Calculations with r2SCAN in GPAW are carried out at several settings of pressure in order to determine where the change in volume per atom of NaCNO (R3m) reaches −19.3 %, within 0.6 %. Runs can be carried out at 2.5, 5, 7.5 and 10 GPa only.

An initial calculation at 7.5 GPa yields −16.0 %. The value exceeds the target, but one run alone does not indicate the direction of change. A second calculation at 5 GPa gives −12.1 %. The straight line through the two latest results crosses the target at about 9.6 GPa. Accordingly, the next run is made at 10 GPa, the closest available setting. It gives −19.1 %. This result is within the tolerance, and the search ends after three runs.